The question was at which pressure TaSi5Ge6 (P-4m2) would have a mean nearest-neighbour distance of 2.392 Å, to within 0.004 Å. Calculations with PBEsol in GPAW were used to answer it. We were able to run the calculations at 0, 2, 4 and 6 GPa and at no other settings.

The first run, at 0 GPa, gave 2.418 Å. At this point the value was too high. From physics, pressure usually brings the atoms closer together. Following this, 4 GPa was run next and gave 2.381 Å.

A linear estimate from the last two runs put the target at about 2.8 GPa. The closest setting available was 2 GPa, and the run there gave 2.399 Å. The results for 2 GPa and 4 GPa, two neighbouring settings, bracketed 2.392 Å, but neither was close enough. The search therefore ended without a match. 2 GPa was the closest, giving 2.399 Å, and a straight line between the two points crossed the target near 2.8 GPa.

For reference, the runs from this section were collected in the following table in the order they were made.

<table>
<tr><th>pressure (GPa)</th><th>mean nearest-neighbour distance (Å)</th></tr>
<tr><td>0</td><td>2.418</td></tr>
<tr><td>4</td><td>2.381</td></tr>
<tr><td>2</td><td>2.399</td></tr>
</table>